# Finding the strain along [1-100] under uniaxial stress that gives ZrAl4C4 (P-3m1) the wanted density

This section looks for the strain along [1-100] under uniaxial stress that brings the density of ZrAl4C4 (P-3m1) to 3.83 g/cm³ within 0.01 g/cm³. Each run is a PET-MAD-S 1.6 calculation in UPET. You can pick from -2, -1, 0, +1 and +2 %, and no other settings are possible for the runs.

We start at −1 % and get 3.87 g/cm³. It helps to remember that stretching a crystal usually lowers its density. Our value is too high, so +1 % is the next setting on the right side, and it gives 3.83 g/cm³. This is within the tolerance of the target, so the search stops here.